To find the pressure that brings the mean nearest-neighbour distance of InN (zinc blende) to 2.10 Å (within 0.01 Å), a series of HSE06 calculations was run in VASP. Only the following settings can be checked: 0, 5, 10 and 15 GPa.

A first calculation at 0 GPa returns 2.16 Å. Current result: too high. It is known that pressure usually brings the atoms closer together. That points to 5 GPa, which gives 2.14 Å. Drawing a straight line through the last two results puts the target near 15.0 GPa. At 15 GPa, the nearest setting available, the result is 2.10 Å. This lies within tolerance of the target of 2.10 Å, and the search ends after three runs.